We searched for the pressure that brings the lattice parameter a of HfSn3Se8 (P-4m2) to 4.4433 Å within 0.0040 Å, calculating each setting with PBE+D3(BJ) in VASP. The available runs are restricted to 0, 2, 4 and 8 GPa, and intermediate settings were not computed.

The search began at 0 GPa, where the value is 4.4757 Å. So far the result is too high. Because pressure usually shortens the lattice parameters, the search continued with 4 GPa and obtained 4.4423 Å. With this the target of 4.4433 Å is met within the tolerance, and the search is complete. An interpolation between the runs puts the point of exactly 4.4433 Å near 3.88 GPa.